At which strain along [110] under uniaxial stress does the volume per atom of Mg2Al5 (I4/mmm) reach 17.804 Å³, within 0.020 Å³? Calculations with PBEsol in VASP answer this. The available settings are limited to -2.4, -1.2, 0, +1.2 and +2.4 %.

The search starts at -2.4 %. The result is 17.497 Å³.

So far the value is too low. It is known that stretching a crystal usually gives it more volume. This points to -1.2 % as the next setting. The result is 17.622 Å³.

The linear estimate from the last two runs is about +0.5 %. The next run uses the nearest available setting, 0 %, and gives 17.704 Å³.

A linear estimate from the last two runs puts the target at about +1.5 %. The closest setting on offer is +1.2 %. It gives 17.793 Å³.

This meets the target of 17.804 Å³. The search took four runs.